### Search among films with (0001) faces for a target work function

The aim is to find, among 14 films with (0001) faces, one with a work function of 4.6 eV, within 0.1 eV. Candidates are calculated one after the other with PBEsol in Quantum ESPRESSO. Each candidate has a mean nearest-neighbour distance from earlier calculations. These are listed below.

| candidate | crystal structure | film | mean nearest-neighbour distance (Å) |
|---|---|---|---|
| FeRh(0001) | – | 9 Å, Fe at the surface | 2.54 |
| NbSi2(0001) | P6_422 | 8.8 Å | 2.56 |
| TiCoO3(0001) | R-3 | 13.8 Å | 1.89 |
| Sc(0001) | hcp | 15.3 Å | 3.13 |
| Ti9InSn2(0001) | – | 7 Å, Sn at the surface | 2.84 |
| La(0001) | P6_3/mmc | 20.6 Å | 3.55 |
| In2Pt3(0001) | P6_3/mmc | 20.6 Å | 2.72 |
| CoNi2(0001) | P-3m1 | 18.0 Å | 2.43 |
| MnFe2Ni9(0001) | P-3m1 | 18.2 Å | 2.45 |
| MgAl2(0001) | CdI2 type | 7.2 Å | 2.96 |
| In(0001) | hcp | 13.2 Å | 3.27 |
| Zr3Al(0001) | P6_3/mmc | 7.5 Å | 2.96 |
| Cu(0001) | hcp | 10.3 Å | 2.52 |
| Mg(0001) | hcp | 12.8 Å | 3.18 |

Earlier results for films with (0001) faces show that those with a larger mean nearest-neighbour distance mostly have a smaller work function. This guides the choice of candidates.

First, Sc(0001) is calculated. Result: 3.6 eV. Since the value is below the target, the search moves to a smaller mean nearest-neighbour distance. CoNi2(0001), at 2.43 Å, yields 5.0 eV. The last two results define a straight line that reaches the target at a mean nearest-neighbour distance of about 2.63 Å. The next candidate, NbSi2(0001) (2.56 Å), gives 4.1 eV. A straight line through the last two results puts the target at a mean nearest-neighbour distance of about 2.49 Å. Of the remaining candidates, Cu(0001) comes nearest (2.52 Å) and gives 5.0 eV. The value is too high. The candidate FeRh(0001) has a larger mean nearest-neighbour distance, 2.54 Å, and its result is 4.6 eV. With this result inside the tolerance, the crystal is identified and the search is complete after five runs.